**Locating a crystal of required density among crystals of space group P6_3/mmc**

Among 12 crystals of space group P6_3/mmc we look for a crystal whose density is 2.9 g/cm³ to within 0.2 g/cm³. Each candidate is calculated separately with r2SCAN, using GPAW.

The following table gives the known mean atomic mass of every candidate.

| candidate | mean atomic mass (u) |
|---|---|
| PdSb | 114.09 |
| Ti3Al | 42.65 |
| GaInS3 | 56.14 |
| GaCuO2 | 41.32 |
| NaCuAs | 53.82 |
| Nb3C2 | 60.55 |
| V3Sn | 67.88 |
| Li2MgPb | 61.35 |
| Li2S | 15.31 |
| PtSb | 158.42 |
| SrAl2P2 | 40.71 |
| RuGe | 86.85 |

For crystals of space group P6_3/mmc, earlier results indicate that a higher mean atomic mass mostly goes with a higher density. The search uses this relation.

1. The calculation for Ti3Al, the first candidate, gives a density of 4.3 g/cm³.
2. The value is too high. Moving to a lower mean atomic mass, we calculate Li2S, whose mean atomic mass is 15.31 u, and obtain 1.6 g/cm³.
3. A linear estimate places the target near a mean atomic mass of 28.47 u. The next candidate is SrAl2P2 (40.71 u), the closest of those remaining, with a result of 3.0 g/cm³.

With a result this close to 2.9 g/cm³, this crystal is the one looked for, and the search is complete.